The question was which of 8 films with (11-20) faces that contain sulfur had an ionisation energy of 4.42 eV, within 0.04 eV. The ionisation energy was calculated for one candidate at a time with PBE in GPAW. All crystals were taken in structures that had already been relaxed with r2SCAN. The following table lists the band gap of every candidate, as obtained in earlier calculations.

\begin{tabular}{lrrr}
\hline
candidate & crystal structure & film & band gap (eV) \\
\hline
PbS(11-20) & P6\_3mc & 8.2 Å & 1.1 \\
Pb2SeS(11-20) & R-3m & 8.6 Å & 1.2 \\
CsCrS2(11-20) & R-3m & 7.3 Å & 0.2 \\
CdHgTeS(11-20) & P3m1 & 8.7 Å & 1.2 \\
NaYS2(11-20) & R-3m & 7.9 Å & 2.4 \\
GeSnSeS(11-20) & R3m & 4.0 Å & 1.2 \\
MgCdSeS(11-20) & P3m1 & 4.2 Å & 2.9 \\
BaS(11-20) & NiAs type & 4.4 Å & 2.4 \\
\hline
\end{tabular}

In earlier results for films with (11-20) faces that contain sulfur, those with a larger band gap tended to have a higher ionisation energy. Candidates were chosen with this in mind.

For the first candidate, NaYS2(11-20), the result was 5.00 eV. A candidate with a smaller band gap was needed because the result was too high. Pb2SeS(11-20), with 1.2 eV, gave 4.40 eV. With this result the crystal sought was found, and no further candidates were calculated.